Dependence of the density of NbNiS4 (P-6m2) on the biaxial strain in the (0001) plane and search for a target value

Runs at different values of the biaxial strain in the (0001) plane were performed with r2SCAN+rVV10 in VASP in order to bring the density of NbNiS4 (P-6m2) to 4.236 g/cm³, within 0.010 g/cm³. The settings accessible to the calculations are restricted to -1.2, 0, +1.2 and +2.4 %.

A first run at +1.2 % gives 4.142 g/cm³. The last value was found to be too low. This points to the side of -1.2 %, because stretching a crystal usually lowers its density, and a value of 4.322 g/cm³ was obtained with that setting. The last two runs define a straight line that meets the target near -0.1 %. The closest setting that can be used is 0 %, which gives 4.232 g/cm³. The target value, 4.236 g/cm³, is thus reached within the tolerance, and the search was stopped.